This entry searches 12 crystals of two elements for one with an electronic permittivity of 4.374, within 0.100. Each candidate is calculated in turn with PBE in Quantum ESPRESSO. Each crystal structure had first been relaxed with PBEsol, and these calculations build on that. Here are the candidates together with their minimum direct gap, as found in earlier calculations.

| candidate | minimum direct gap (eV) |
|---|---|
| AlN (wurtzite) | 4.165 |
| BN (wurtzite) | 8.361 |
| PbBr2 (rutile) | 2.675 |
| MgS (rock salt) | 3.831 |
| AlN (rock salt) | 5.678 |
| ZrO2 (I4_1/amd) | 4.207 |
| BeF2 (P6_222) | 8.275 |
| BeF2 (P3_121) | 8.666 |
| SiO2 (fluorite) | 2.084 |
| BeO (wurtzite) | 7.674 |
| RbCl (CsCl type) | 5.231 |
| AlP (zinc blende) | 3.224 |

As a guide, earlier results show that crystals of two elements with a larger minimum direct gap mostly have a lower electronic permittivity.

A first calculation for MgS yields an electronic permittivity of 5.423. That is above the target. Next comes RbCl, with a larger minimum direct gap of 5.231 eV, and it gives 2.698. Drawing a straight line through the two latest results, the target should lie near a minimum direct gap of 4.370 eV. The closest remaining candidate is ZrO2 (4.207 eV), which yields 4.416. That is close enough to 4.374, which makes this the crystal the search was after.